The task in this entry is to find the share of Nb replaced by Ta at which the maximum zone-centre vibration frequency of Nb (bcc) comes to 219 cm⁻¹, with a tolerance of 3 cm⁻¹. I use PBEsol in VASP. Only the settings 0, 25, 50, 75 and 100 % are open to calculation.

I start at 50 % and obtain 198 cm⁻¹. The value is below the target. A single run does not tell me the direction, so I try 25 % next and get 211 cm⁻¹. On a straight line through the last two runs the target lies at about 10 %, so I go to 0 %, the nearest setting on offer. It gives 220 cm⁻¹. This meets the target of 219 cm⁻¹ within the tolerance, so no further run is needed.

The table below gathers every run from this entry, in the order I carried them out.

```
share replaced (%)  max. vibration at Γ (cm⁻¹)
50                                         198
25                                         211
0                                          220
```